Among 8 crystals of four elements, we look for one with a degree of spin polarisation near the Fermi level of 67.5 %, to within 2.0 %. Candidates are calculated one after another with PBEsol in GPAW 26.7.0.

Before the search, the mean nearest-neighbour distance of each candidate is known from previous calculations, as listed below.

```
candidate           mean nearest-neighbour distance (Å)
Sr2RuSnO6 (P4/mmm)                               2.1395
Sr2VFeO6 (P4/mmm)                                2.0421
RbNaCuBr4 (I-4m2)                                2.6223
MnFe2BiO6 (R3)                                   1.9748
MnInFeCo (F-43m)                                 2.5645
Mn3In2Ru3C2 (P4mm)                               2.1337
SrRu2PbO6 (I-42m)                                2.0883
Sc2CoSnO6 (P-6m2)                                2.0127
```

Guide for the search: in earlier results for crystals of four elements, a larger mean nearest-neighbour distance mostly came with a lower degree of spin polarisation near the Fermi level.

For the first candidate, Mn3In2Ru3C2, the result is 21.0 %.

Below the target: the next choice is MnFe2BiO6, with a smaller mean nearest-neighbour distance of 1.9748 Å, giving 91.0 %.

A straight line through the last two points reaches the target at a mean nearest-neighbour distance near 2.0281 Å. Closest among the rest is Sr2VFeO6, with 2.0421 Å, giving 32.7 %.

Linear estimate for the mean nearest-neighbour distance: about 2.0019 Å. The nearest remaining candidate, Sc2CoSnO6 at 2.0127 Å, gives 50.8 %.

Outcome of the search: no crystal found. The guiding rule, applied to the data collected, narrows the mean nearest-neighbour distance of the wanted crystal to the range from 1.9748 Å to 2.0127 Å. No candidate left untried has a mean nearest-neighbour distance inside it. Closest so far: Sc2CoSnO6, at 50.8 %.